This entry tracks a search for the strain along [001] under uniaxial stress that brings the density of Al2In4SbP5 (Pm) to 4.46 g/cm³, within 0.01 g/cm³, using PBE+D3(BJ) calculations in CP2K. Calculations are available only at the following settings: -4.5, -3, -1.5 and 0 %.

The first run, at 0 %, gives 4.36 g/cm³. The value so far is too low. Since stretching a crystal usually lowers its density, the next setting to try is -3 %, which gives 4.43 g/cm³. A straight-line estimate through the last two runs lands at about -4.3 %. Since -4.5 % is the nearest available setting, that was run next, giving 4.46 g/cm³. That is close enough to the target of 4.46 g/cm³, and the search ends.

The table below lists every run described above, in the order in which they were made.

| strain (%) | density (g/cm³) |
|---|---|
| 0 | 4.36 |
| -3 | 4.43 |
| -4.5 | 4.46 |